**Finding a prescribed elastic constant C44 within crystals of space group P-6m2**

Which of 14 crystals of space group P-6m2 has an elastic constant C44 of 85 GPa, to within 3 GPa? To answer this, the elastic constant C44 is calculated for one candidate at a time, with MACE-MPA-0 in MACE. Each candidate's mean nearest-neighbour distance, known from earlier work of this kind, is given in the table that follows.

```
candidate  mean nearest-neighbour distance (Å)
Y2Be3As4                                  2.34
NdAuIrSi3                                 2.64
MgIn2SnO6                                 2.07
InNi3Bi                                   2.54
BaNa2SnO4                                 2.21
HfTa8AlC6                                 2.29
Nb2WCN2                                   2.19
Cu6RhIr                                   2.60
Mg3BiAs2P                                 2.61
HfMo2N3                                   2.21
InCoSn2                                   2.68
Cd4As2Se                                  2.61
Al5Ni4Cu                                  2.48
Zn3Pt                                     2.68
```

Since earlier results for crystals of space group P-6m2 show the elastic constant C44 mostly to be lower when the mean nearest-neighbour distance is larger, the candidates are chosen with this in mind.

Starting with Al5Ni4Cu, we obtain an elastic constant C44 of 79 GPa. Since the value falls short of the target, the next candidate should have a smaller mean nearest-neighbour distance. This is HfTa8AlC6, at 2.29 Å, which yields 63 GPa. Contrary to the rule of thumb, HfTa8AlC6 takes us further from the target. Clearly mean nearest-neighbour distance is not the only factor, and we continue. As the result lies below the target, the next choice is Nb2WCN2, with a smaller mean nearest-neighbour distance of 2.19 Å. It gives 85 GPa. The result fits the target, so this is the crystal in question. In all, three runs were made.